# Screening crystals of space group R3m for a specified elastic constant C12

Among 14 crystals of space group R3m, an elastic constant C12 of 21 GPa, within 5 GPa, is sought. Each candidate is calculated in turn with MACE-MPA-0 in MACE.

The table gives the mean nearest-neighbour distance of every candidate from earlier calculations.

| candidate | mean nearest-neighbour distance (Å) |
|---|---|
| HfCoSi2Ge2 | 2.4032 |
| Li4ZnIn2Co | 2.6976 |
| LiFeO2 | 2.0902 |
| AlB3P2N2 | 1.7847 |
| Al2Ga3SbAs4 | 2.4913 |
| ZrAlCN | 2.1966 |
| HfTi6C2N5 | 2.1348 |
| AuSbTe2 | 2.9005 |
| SiGe7Sn2 | 2.4883 |
| TiNbC | 2.1398 |
| Ga2In3Sb5 | 2.7585 |
| Sc2Hf3BC4 | 2.3145 |
| Hf2CoAuSn2 | 2.6216 |
| TaAlSiC | 2.2303 |

The choice is guided by earlier results for crystals of space group R3m: a larger mean nearest-neighbour distance usually comes with a lower elastic constant C12. Starting with Al2Ga3SbAs4 gives an elastic constant C12 of 44 GPa. This is too high, so the next candidate has a larger mean nearest-neighbour distance: Hf2CoAuSn2, with 2.6216 Å. It gives 102 GPa. The rule of thumb fails for Hf2CoAuSn2, whose result lies further from the target. The mean nearest-neighbour distance is not the only factor. Since the result is too high, we chose Ga2In3Sb5, whose mean nearest-neighbour distance is larger at 2.7585 Å, and obtained 30 GPa. The value lies above the target, so AuSbTe2 is chosen for its larger mean nearest-neighbour distance, 2.9005 Å. It yields 19 GPa. That is close enough to the target, and this crystal is the one looked for.